At which share of N replaced by C does the density of NbN (NiAs type) reach 8.027 g/cm³, within 0.030 g/cm³? Calculations with PBE in CP2K answer this. The available settings are limited to 0, 33.3, 66.7, 83.3 and 100 %.

The first run, at 83.3 %, gives 7.765 g/cm³. With the result too low and only one run so far, a second is made at 66.7 %: 7.855 g/cm³. A linear estimate from the last two results puts the target near 35 %. The closest setting is 33.3 %, which gives 8.033 g/cm³. This meets the target of 8.027 g/cm³ within the tolerance, and the search stops after three runs.